How to pick, from films that contain nitrogen, a crystal with a chosen electron affinity

Here we search 10 films that contain nitrogen for one with an electron affinity of 1.604 eV, with a tolerance of 0.100 eV. Each step is a PBE+D3(BJ) calculation in CP2K for a single candidate.

The table below lists the band gap of each candidate, taken from earlier calculations.

| candidate | crystal structure | film | band gap (eV) |
|---|---|---|---|
| Sr4BrN2F(11-20) | – | 8 Å, Br at the surface | 0.79 |
| Sr2NF(11-20) | – | 8 Å, F at the surface | 0.60 |
| Al4As3N(10-10) | – | 14 Å, N at the surface | 0.97 |
| Ge3N4(0001) | P6_3/m | 6.2 Å | 1.04 |
| Sr4N2ClF(11-20) | – | 8 Å, Cl at the surface | 0.77 |
| InN(11-20) | wurtzite | 3.6 Å | 1.09 |
| Si3N4(0001) | P6_3/m | 5.9 Å | 2.53 |
| Al2GaN3(010) | Imm2 | 4.7 Å | 1.56 |
| Al2GaB3P3N3(10-10) | P31m | 4.8 Å | 1.58 |
| Sr4HN2F(11-20) | – | 8 Å, H at the surface | 1.02 |

A useful pattern from earlier results: among films that contain nitrogen, a larger band gap mostly comes with a larger electron affinity. We will use this as a guide.

We start with Sr4BrN2F(11-20). The calculation gives 1.891 eV. The result is above the target. Following the rule of thumb, we move to a smaller band gap and choose Sr2NF(11-20) (0.60 eV), which gives 1.611 eV. This crystal matches the target closely enough, and the search is complete.